Finding the biaxial strain in the (110) plane that gives BaYAs (I4/mmm) a chosen mean nearest-neighbour distance

The task is to find the biaxial strain in the (110) plane at which BaYAs (I4/mmm) has a mean nearest-neighbour distance of 2.914 Å, within 0.003 Å, using PBE in Quantum ESPRESSO. The choice is limited to -2, -1, 0, +1 and +2 %, since runs are possible only there.

The first result, at 0 %, is 2.957 Å.

The value so far is too high. Since stretching a crystal usually moves its atoms apart, the next setting is -2 %, which gives 2.914 Å. This is within the tolerance, so the search ends after two runs.